Pb2SO5 (C2/m) and its mean nearest-neighbour distance: a scan of share of Pb replaced by Ba

The mean nearest-neighbour distance of Pb2SO5 (C2/m) is calculated at several values of share of Pb replaced by Ba with PBE in Quantum ESPRESSO, until it reaches 1.818 Å to within 0.001 Å. The settings open to calculation are limited to 0, 25, 50, 75 and 100 %.

The search begins at 25 %, which gives 1.814 Å. This lies below the target. To establish the direction, a second run is carried out at 0 %, which gives 1.810 Å.

On a linear estimate from the two latest runs, the target lies near 50 %. The nearest setting is 50 %, giving 1.817 Å. The result is within the tolerance, and no further runs are needed.

The runs discussed, in the order in which they were done:

```
share replaced (%)  mean nearest-neighbour distance (Å)
25                                                1.814
0                                                 1.810
50                                                1.817
```